This search concerns TiO2 (Pnma) and its electron affinity. The target is 3.988 eV, with a tolerance of 0.007 eV. The setting to vary is the thickness of a film with (001) faces, and the runs use PBE in VASP. The structures used here were not relaxed with the same method. Their relaxation had been done with PBEsol. The available settings are limited to 4.5, 9, 13.5 and 18 Å.

At 18 Å, the first run gives 3.966 eV.

The first run was made at a setting at one end of the range, and its value was too low, so only settings on one side remain. The next run therefore uses 9 Å, which gives 3.993 eV. The result falls inside the tolerance. The search is complete.